The target is a shear modulus of 94.28 GPa, within 5.00 GPa, among 13 crystals that contain titanium. The shear modulus is obtained for one candidate at a time from SevenNet-l3i5 calculations in SevenNet. Earlier calculations provide the volume per atom for each candidate, as given in the following table.

```
candidate   structure  volume per atom (Å³)
HfTi3Si8         C222                  14.6
Ti3Co8W           R3m                  12.2
TiSiPb2O6      P4/mmm                  11.5
TiCoNiSi6        Imm2                  14.0
TiIrRu2Si4         Pm                  13.6
ZrTiNb2N4        P4mm                  11.0
La2TiSnO6         R-3                  14.6
Ti3C2N         I4/mmm                  10.1
Ti2NbCo8W        Pmm2                  12.3
Ti3InN2      P6_3/mmc                  12.8
LuTiB2O6          R-3                  10.5
Hf2TiC3          Immm                  11.8
TiTaRu2        P4/mmm                  15.3
```

The choice is guided by earlier results for crystals that contain titanium, in which those with a larger volume per atom mostly have a lower shear modulus. A first calculation for Ti3C2N yields 166.66 GPa. This is too high, so a crystal with a larger volume per atom is taken next: Ti3InN2, whose volume per atom is 12.8 Å³. It gives 82.44 GPa. A straight line through the last two results puts the target at a volume per atom of about 12.4 Å³. Of the remaining candidates, Ti2NbCo8W comes nearest (12.3 Å³), and it gives 70.12 GPa. The value obtained for Ti2NbCo8W departs from the target rather than approaching it. This shows that the volume per atom is not the only relevant factor, and further candidates are considered. As the value falls short of the target, the next candidate is chosen with a smaller volume per atom. This is TiSiPb2O6 (11.5 Å³), which yields 94.56 GPa. This identifies the crystal sought, after four runs.